Adjusting the biaxial strain in the (001) plane to give Nb (bcc) a chosen strain normal to the plane

For Nb (bcc), the task is to find the biaxial strain in the (001) plane at which the strain normal to the plane comes to 0.9 %, give or take 0.2 %. The runs were done with PET-OMAD-S in UPET. Since the calculations can only be done at -1.5, -0.75, +0.75 and +1.5 %, the question really comes down to which of these settings gets closest.

Starting at +1.5 %, the value is −1.8 %. The current result is too low, and a crystal that is stretched in a plane usually gets thinner across it. Putting those two together, the next setting to try was +0.75 %. It gave −0.9 %.

If the value changed linearly, the target would be reached near −0.75 %. So the next run is at −0.75 %, the nearest setting available, giving 1.0 %. That is close enough to 0.9 %, so no further runs were needed.